# Locating a crystal with a given density among crystals of space group P4_2/mmc

We have 12 crystals of space group P4_2/mmc and want one with a density of 4.362 g/cm³, give or take 0.200 g/cm³. The density is obtained from PBE calculations in VASP, for one candidate after another.

For each candidate the mean atomic mass is known in advance, as shown in the following table.

<table>
<tr><th>candidate</th><th>mean atomic mass (u)</th></tr>
<tr><td>BF</td><td>14.90</td></tr>
<tr><td>Si2Se</td><td>45.05</td></tr>
<tr><td>AlO</td><td>21.49</td></tr>
<tr><td>Ge</td><td>72.63</td></tr>
<tr><td>SrYN</td><td>63.51</td></tr>
<tr><td>AlGaN</td><td>36.90</td></tr>
<tr><td>YGaS</td><td>63.56</td></tr>
<tr><td>PtS2</td><td>86.40</td></tr>
<tr><td>HfBF</td><td>69.43</td></tr>
<tr><td>Be3Cl</td><td>15.62</td></tr>
<tr><td>KSi3</td><td>30.84</td></tr>
<tr><td>ZnSn2N2</td><td>66.16</td></tr>
</table>

Among crystals of space group P4_2/mmc, a higher mean atomic mass has mostly gone together with a higher density in earlier results, and we use this to choose.

We calculate AlGaN first and obtain 3.291 g/cm³. That is too low, so next we take a crystal with a higher mean atomic mass: Si2Se, whose mean atomic mass is 45.05 u. It gives 2.283 g/cm³. The result for Si2Se moved away from the target, against the rule of thumb, so the mean atomic mass is evidently not all that counts. We continue the search. To bring the value up, we pick Ge, whose mean atomic mass of 72.63 u is higher. This yields 4.301 g/cm³. The search is therefore over: this crystal meets the requirement.